Using PBE in VASP, candidates from 10 crystals that contain arsenic are calculated one after another to find a band gap of 1.34 eV, within 0.06 eV. Each candidate's formation energy, known from earlier calculations, appears in the following table.

\begin{tabular}{lr}
\hline
candidate & formation energy (eV/atom) \\
\hline
Al4AsPS3 (P-6m2) & -0.442 \\
Al3AsN2 (Cmc2\_1) & -0.927 \\
In5SbAsP3 (R3m) & -0.178 \\
Ga4InAs5 (Imm2) & -0.316 \\
Al3Ga3AsP5 (Pmm2) & -0.500 \\
ScAl2BAs4 (P3m1) & -0.243 \\
Al3In3As4P2 (C222) & -0.367 \\
Mn3NiSb3As5 (Pm) & -0.112 \\
Al4As3P (Pmm2) & -0.518 \\
AlGa2InAs2N2 (Pm) & -0.216 \\
\hline
\end{tabular}

Guiding the choice is a trend seen in earlier results for crystals that contain arsenic, where a higher formation energy mostly goes with a smaller band gap.

First in line is Al4AsPS3, whose band gap is 0.00 eV. The value lies below the target, so the search turns to a lower formation energy and takes Al3AsN2, at -0.927 eV/atom. This gives 1.92 eV. Too high. Next comes Al4As3P, whose formation energy is higher, at -0.518 eV/atom, and its result is 1.34 eV. Here the search stops, since this crystal meets the target within the tolerance.